## CS2 (Cmce): setting the exciton binding energy by pressure

Goal: find the pressure at which the exciton binding energy of CS2 (Cmce) reaches 2.2 eV, within 0.1 eV. Calculations with HSE06+BSE in VASP 6.6.1 are used to answer this. For the structures, a prior HSE06+D3 relaxation was used. Runs can be done at 0, 0.5, 1 and 2 GPa only.

At 0 GPa, the first calculation returns 3.0 eV. With the starting run at the edge of the range and its value too high, all remaining candidates lie on one side. Result for 0.5 GPa: 2.5 eV. Drawing a straight line through the two latest results puts the target at about 0.80 GPa, so 1 GPa is used as the nearest available setting. Result: 2.1 eV. Close enough to 2.2 eV. Done after three runs.

Runs so far, in chronological order:

```
pressure (GPa)  binding energy of the lowest direct exciton (eV)
0                                                            3.0
0.5                                                          2.5
1                                                            2.1
```